Using r2SCAN in VASP 6.6.1, we calculate the formation energy of 15 crystals that contain zirconium one at a time until one comes to -1.03 eV/atom, within 0.10 eV/atom.

The table below gives the mean nearest-neighbour distance for each candidate, as obtained in earlier calculations.

```
candidate,mean nearest-neighbour distance (Å)
ZrNbNi2 (Pm),2.568
ZrPt7Si8 (Pm),2.439
ZrTi2TaSi8 (Amm2),2.513
ZrHfRu4Si4 (P4/mmm),2.486
Zr2HfSiO8 (Pm),1.953
ZrHfTi2N4 (Cmme),2.176
Zr2HfW3N6 (P3),2.098
Li8ZrSnO8 (Amm2),1.939
Zr2HfMoC4 (Cm),2.260
ZrNiP2 (P4/nmm),2.449
ZrHfTi2O8 (C2/m),1.990
ZrMo2N3 (Cmc2_1),2.176
ZrTaSi4 (P2),2.604
Zr2NbVO8 (Cmm2),2.007
ZrHf2Pb3O9 (Cmmm),2.188
```

For crystals that contain zirconium, earlier results suggest that the formation energy is mostly higher where the mean nearest-neighbour distance is larger. We let this guide the search.

We start with Zr2NbVO8, which gives -3.26 eV/atom. To bring the result up, we choose ZrNiP2, whose mean nearest-neighbour distance is larger at 2.449 Å. The calculation gives -1.03 eV/atom. The value agrees with the target within the tolerance, and the search is complete after two runs.